Locating a prescribed minimum direct gap within a set of films with (100) faces

The search covers 11 films with (100) faces. The target is a minimum direct gap of 1.382 eV with a tolerance of 0.100 eV, and each candidate is calculated singly with PBEsol in VASP. The table below lists the mean nearest-neighbour distance for each candidate. These values come from earlier calculations.

\begin{tabular}{lrrr}
\hline
candidate & crystal structure & film & mean nearest-neighbour distance (Å) \\
\hline
Al4GaP5(100) & Imm2 & 5.8 Å & 2.3399 \\
LaCuSO(100) & P4/nmm & 7.9 Å & 2.2531 \\
ZrTiO4(100) & Pmn2\_1 & 5.8 Å & 1.8409 \\
Ti2O3(100) & Pnma & 3.9 Å & 1.9477 \\
BaSrTiSnO6(100) & I-4 & 5.7 Å & 2.0183 \\
Ga3Sb2As(100) & I-4m2 & 8.5 Å & 2.5447 \\
TeSe(100) & C2 & 22.3 Å & 2.6175 \\
KCuS2(100) & Cmcm & 8.1 Å & 2.3990 \\
GaAlP2(100) & Pmn2\_1 & 5.8 Å & 2.3278 \\
BaSrHfTiO6(100) & I-4 & 5.7 Å & 2.0148 \\
Sc2AlIn2N5(100) & – & 9 Å, Al at the surface & 2.0206 \\
\hline
\end{tabular}

For films with (100) faces, the minimum direct gap has mostly decreased as the mean nearest-neighbour distance increased in earlier results. The choice of the next candidate follows this pattern. The calculation begins with BaSrHfTiO6(100) and yields 3.618 eV. The result is above the target. Moving to a larger mean nearest-neighbour distance leads to KCuS2(100), whose mean nearest-neighbour distance is 2.3990 Å. The calculation gives 0.410 eV. A straight line through the last two results puts the target at a mean nearest-neighbour distance of about 2.2826 Å. Of the remaining candidates, LaCuSO(100) comes nearest, with 2.2531 Å. It gives 1.709 eV. A linear estimate from the last two results places the target near a mean nearest-neighbour distance of 2.2898 Å. The closest remaining candidate is GaAlP2(100), at 2.3278 Å. Its result is 1.415 eV. With 1.415 eV, GaAlP2(100) meets the target. The search ended after four runs.